We look for a crystal with an effective electron mass of 2.29 mₑ within 0.09 mₑ among 15 crystals of four elements. Each candidate gets its own vdW-DF2 calculation in SIESTA. The calculations start from structures already relaxed with r2SCAN.

From earlier calculations we already know the band gap of every candidate. The table collects these values.

```
candidate   structure  band gap (eV)
MgZnCd4S6        P3m1          1.449
Y2TaNbO8           P2          3.515
ZrHfTi2O8        C2/m          2.182
Sc3Al2GaN6       Pmm2          1.003
Sc2TaNbO8         I-4          3.325
YScIn2N4           Cm          1.117
Zn2CdTe2Se         Cm          0.592
K2NbSbO6         Amm2          0.508
NaLiNb2O6          R3          3.263
Ba3ZrHf2O9     P4/mmm          3.365
Ba3ZrSn2O9     P4/mmm          1.321
Sc2TaNbO8          P2          3.601
Mg3Zn4CdO8         Pm          1.715
Al3BAs2P2          Pm          0.977
La2TaNbO8          P2          3.451
```

Earlier results on crystals of four elements guide the search. In that group, crystals whose band gap is larger mostly have a larger effective electron mass.

1. Ba3ZrSn2O9 comes first. Its effective electron mass is 0.24 mₑ.
2. That is too low, so we take a crystal with a larger band gap: Y2TaNbO8, with 3.515 eV. It gives 3.71 mₑ.
3. We need a smaller band gap and take Mg3Zn4CdO8, with 1.715 eV. It returns 0.25 mₑ.
4. We need a larger band gap and take La2TaNbO8, with 3.451 eV. It returns 2.32 mₑ.

This meets the target 2.29 mₑ, so this crystal is the one we look for. The search ends after four runs.